Crystals of three elements screened for a given maximum zone-centre phonon frequency without LO shift

Calculations with PBE in the unnamed code were run one candidate at a time to find which of 11 crystals of three elements had a maximum zone-centre phonon frequency without LO shift of 611.89 cm⁻¹, within 20.00 cm⁻¹.

The table below gives the volume per atom for each candidate, taken from calculations made earlier.

| candidate | structure | volume per atom (Å³) |
|---|---|---|
| ScBiO3 | R3c | 14.1 |
| BaHfS3 | P6_3/mmc | 25.7 |
| Be3PbO4 | P-62c | 10.6 |
| CsAuI3 | I4/mmm | 44.9 |
| NbV3C4 | Pm-3m | 9.7 |
| Fe2NiPt | C2/m | 12.8 |
| YSc4N5 | R-3m | 12.1 |
| HfGeO4 | I4_1/a | 10.6 |
| Fe5Ni4Pt | Pmmm | 11.9 |
| ZnCdTe2 | R3m | 32.8 |
| HfNbO4 | Cmmm | 12.5 |

Among crystals of three elements, earlier results indicated that the maximum zone-centre phonon frequency without LO shift was mostly lower where the volume per atom was larger. The search was guided by this.

The search began with CsAuI3. Its maximum zone-centre phonon frequency without LO shift was calculated as 186.64 cm⁻¹. With the result too low, we chose BaHfS3, whose volume per atom of 25.7 Å³ was smaller. Its calculation gave 362.25 cm⁻¹. The value fell short of the target, so the search turned to a crystal with a smaller volume per atom, ScBiO3 at 14.1 Å³. The result was 629.81 cm⁻¹. This was the crystal in question, found after three runs.